### Dependence of the density of CsLuBr2Cl2 (R3m) on the pressure

For CsLuBr2Cl2 (R3m), the pressure is varied until the calculated density equals 4.722 g/cm³ within 0.020 g/cm³. All runs use PBEsol in GPAW 26.7.0. Calculations are available only at the settings 0, 0.5, 1, 1.5 and 2 GPa.

The initial run is made at 0.5 GPa and gives 4.693 g/cm³.

The value so far is too low. Since pressure raises the density, the next run used 1.5 GPa, which gave 4.852 g/cm³.

Because one of the runs at 0.5 GPa and 1.5 GPa is above the target and the other below it, the search continues at 1 GPa, between them, where the result is 4.775 g/cm³.

No setting satisfies the tolerance in this case. The results for 0.5 GPa and 1 GPa, which are neighbours among the available settings, bracket the target of 4.722 g/cm³ without either coming close enough. The best of them is 0.5 GPa, with 4.693 g/cm³. On a straight line between the two results, the target corresponds to about 0.68 GPa.